In this exercise we look for the uniaxial strain along x at which MgB2 (P6/mmm) has a shortest interatomic distance of 1.746 Å, within 0.002 Å. The calculations are done with PBEsol in the unnamed code. Runs are available only at -2.5, -1.5, 0, +2 and +3 %, and no intermediate settings may be used.

The first run, at 0 %, gives 1.769 Å.
So far the value is too high. Since stretching a crystal usually moves its atoms apart, the next setting should lie on the side that corrects this, and we therefore try −1.5 %, which gives 1.754 Å.
The straight line through the two latest runs meets the target at about −2.3 %. Taking the nearest available setting, −2.5 %, we find 1.745 Å.
The result is within the tolerance of the target, so we stop here, having made three runs.